Using VASP with PBEsol, we searched for the share of As replaced by Sb that brought the transverse speed of sound of Be2SiSnAs4 (I-4) to 3.19 km/s, within a tolerance of 0.03 km/s. Only the settings 0, 25, 50, 75 and 100 % were available for the calculations.

A first calculation was performed at 50 % and yielded 2.85 km/s. The first value was too low. To find the direction of change, a run at 0 % was added, yielding 3.20 km/s. This value fell within the tolerance, so the search was concluded after two runs.